# A search through single layers for a given effective electron mass

Which of 12 single layers has an effective electron mass of 0.173 mₑ, within 0.010 mₑ? We calculate the effective electron mass for one candidate at a time. Each run uses PBE+D3 in CP2K. The structures used here come from an earlier relaxation with PBE+D3(BJ). We start from known values. The table shows the minimum direct gap of each candidate, taken from earlier calculations.

| candidate | minimum direct gap (eV) |
|---|---|
| Hg2GeO4 | 2.7 |
| In2SeS | 1.8 |
| GaIn3Se4 | 1.7 |
| GeP | 1.8 |
| InClO | 2.9 |
| BiSb3Te6 | 1.0 |
| Bi2Sb2Te2Se3S | 1.3 |
| In6Se5S | 1.7 |
| Ga3InSe4 | 1.9 |
| GaSe | 2.1 |
| SnS2 | 1.8 |
| CaBiS2F | 0.7 |

Earlier results for single layers show a trend. Those with a larger minimum direct gap mostly have a larger effective electron mass. We use this to choose the next candidate.

We start with SnS2. The result is 0.369 mₑ.

The result is above the target. The next candidate should have a smaller minimum direct gap. We take BiSb3Te6, whose minimum direct gap is 1.0 eV. It gives 0.098 mₑ.

The last two results give a linear estimate. The target should lie at a minimum direct gap of about 1.2 eV. Among those left, Bi2Sb2Te2Se3S is closest at 1.3 eV. It yields 0.108 mₑ.

The last result is too low. We therefore try GaIn3Se4, whose minimum direct gap of 1.7 eV is larger. This gives 0.176 mₑ.

The result is close enough to the target. This crystal is the answer.